**Target electron affinity among films that contain tellurium**

To identify which of 8 films that contain tellurium has an electron affinity of 3.139 eV, within 0.030 eV, candidates are calculated singly with HSE06 in VASP. All structures were relaxed with PBE before these calculations. The band gap of each candidate is known from earlier calculations and is listed below.

\begin{tabular}{lrrr}
\hline
candidate & crystal structure & film & band gap (eV) \\
\hline
CdTe(110) & zinc blende & 11.7 Å & 2.0 \\
BeTe(11-20) & wurtzite & 8.0 Å & 3.2 \\
CdPbTeSe(11-20) & R3m & 6.5 Å & 2.3 \\
Si2TeC2O7(010) & – & 8 Å, Te at the surface & 2.6 \\
GeSn4Te4Se(11-20) & R3m & 8.8 Å & 1.0 \\
HgCdTe2(11-20) & R3m & 7.1 Å & 1.7 \\
MgPbTeSe(11-20) & R3m & 4.3 Å & 2.6 \\
MgCdTe2(11-20) & R3m & 7.0 Å & 2.6 \\
\hline
\end{tabular}

As a guide, earlier data on films that contain tellurium show that the electron affinity is mostly smaller for those whose band gap is larger.

For BeTe(11-20), the first candidate, the electron affinity comes out as 2.863 eV. The value lies below the target, so MgPbTeSe(11-20), whose band gap is smaller at 2.6 eV, is calculated next. It gives 3.120 eV. The result agrees with the target of 3.139 eV within the tolerance. The search ends with this crystal.